## Locating a desired value of minimum optical phonon frequency among crystals of space group P-43m

Which of 11 crystals of space group P-43m comes to a minimum optical phonon frequency of 63.97 cm⁻¹, within 2.00 cm⁻¹, was determined through successive PBEsol calculations in VASP, one candidate per run. The bulk modulus of each candidate is known from earlier calculations and is listed in the following table.

```json
[
  {"candidate": "AlGa3Sb4", "bulk modulus (GPa)": 52.9},
  {"candidate": "Mg3PbSe4", "bulk modulus (GPa)": 43.2},
  {"candidate": "NbAg3S4", "bulk modulus (GPa)": 29.8},
  {"candidate": "Sn5C3", "bulk modulus (GPa)": 89.7},
  {"candidate": "Al4Sb3P", "bulk modulus (GPa)": 60.1},
  {"candidate": "Mg3ZnS4", "bulk modulus (GPa)": 63.0},
  {"candidate": "TaCu3S4", "bulk modulus (GPa)": 45.5},
  {"candidate": "TaAu3S4", "bulk modulus (GPa)": 41.5},
  {"candidate": "Al4SbP3", "bulk modulus (GPa)": 76.0},
  {"candidate": "Zn4SeS3", "bulk modulus (GPa)": 75.4},
  {"candidate": "AlIn3As4", "bulk modulus (GPa)": 59.8}
]
```

Earlier results for crystals of space group P-43m show that those with a higher bulk modulus mostly have a higher minimum optical phonon frequency, and this trend guided the choice. The initial candidate, Sn5C3, has a calculated minimum optical phonon frequency of 69.03 cm⁻¹. The result lies above the target, and the search moves to a lower bulk modulus. For Al4SbP3 (76.0 GPa) the calculation yields 95.47 cm⁻¹. The outcome for Al4SbP3 runs counter to the expected trend, so the bulk modulus cannot be the sole guide. As the value is above the target, AlGa3Sb4 is chosen next for its lower bulk modulus of 52.9 GPa, and it gives 48.60 cm⁻¹. A straight line through the last two results puts the target at a bulk modulus of about 60.5 GPa. Of the remaining candidates, Al4Sb3P comes closest with 60.1 GPa, and it gives 65.26 cm⁻¹. Its result meets the target of 63.97 cm⁻¹ within the tolerance, which identifies it as the crystal sought.